### Finding the share of Al replaced by In that gives Al3Ni (R-3m) a chosen lattice parameter b

At which share of Al replaced by In does the lattice parameter b of Al3Ni (R-3m) come to 2.97 Å, within 0.04 Å? We answer this with PBE calculations in VASP 6.6.1. The available settings are 0, 33.3, 50, 83.3 and 100 %. No others can be used.

The search begins at 0 %. This gives 2.86 Å. An extreme setting was tried first. The value there is too low. Only one direction is left open. Setting 33.3 % is run next. It yields 3.07 Å. No available setting meets the target of 2.97 Å. It falls between the results for 0 % and 33.3 %. These two settings are neighbours. Neither is close enough. The nearer one is 33.3 % at 3.07 Å. Linear interpolation puts the target near 17 %.